# BaZr2PbO6 (Pmm2): volume per atom controlled by biaxial strain in the (010) plane

Target: a volume per atom of 15.10 Å³ ± 0.06 Å³ for BaZr2PbO6 (Pmm2). Setting varied: biaxial strain in the (010) plane. Method: PET-OMat-S+D3(BJ), run in UPET 0.3.1. The accessible settings are limited to -3, -1.5, 0, +1.5 and +3 %.

The search starts at 0 %, which gives 14.82 Å³. +1.5 % is chosen next, because the value is too low and stretching a crystal usually gives it more volume. It gives 15.13 Å³. The result is close enough to 15.10 Å³, and the search is complete after two runs. By interpolation, the setting for exactly 15.10 Å³ is about +1.35 %.